## Matching a chosen volume per atom within crystals of space group P4/nmm

Aim: among 13 crystals of space group P4/nmm, find one with a volume per atom of 16.568 Å³, within 1.000 Å³. Candidates are calculated one by one with PBE in the unnamed plane-wave code.

The candidates, with their known mean atomic mass:

```
candidate,mean atomic mass (u)
Rb2Cd,94
Ti2C,36
CsRe,160
Mg3Zn2O3,31
Te,128
CsPdMo,112
ZrSiO,45
PbB,109
Co2Si,49
KRu,70
Zn2P,54
PbB2,76
Pt2Se,156
```

Among crystals of space group P4/nmm, a higher mean atomic mass has mostly gone with a larger volume per atom in earlier results. The search uses this as a guide, within crystals of space group P4/nmm. The first candidate is Te, with a volume per atom of 40.992 Å³. Too high. The next candidate should have a lower mean atomic mass, so Zn2P (54 u) is tried. It gives 17.037 Å³. This is the crystal in question, and the search ends.